Screening crystals of space group R3 that contain oxygen by minimum direct gap

The goal is a minimum direct gap of 4.1 eV, within 0.1 eV. There are 8 crystals of space group R3 that contain oxygen to choose from, and each is calculated with r2SCAN in GPAW 26.7.0 only when needed. Structures were not relaxed with the method used here but earlier, with LDA. Known in advance is the mean atomic mass of each candidate, as listed here:

| candidate | mean atomic mass (u) |
|---|---|
| ScGaIn2O6 | 44.0 |
| Li2TaSbO6 | 41.3 |
| AlGaIn2O6 | 42.2 |
| AlGa2InO6 | 37.7 |
| Al2GaInO6 | 33.5 |
| Li2TaNbO6 | 38.4 |
| LuGaIn2O6 | 57.0 |
| GaIn2BiO6 | 60.4 |

To pick the next candidate, we use a trend seen in earlier results for crystals of space group R3 that contain oxygen: a higher mean atomic mass mostly comes with a smaller minimum direct gap.

We start with GaIn2BiO6. Its minimum direct gap comes out as 2.8 eV. Since the result is too low, we pick a crystal with a lower mean atomic mass, namely Li2TaNbO6 (38.4 u), and get 4.1 eV. That is within the tolerance, so this crystal is the answer, found after two runs.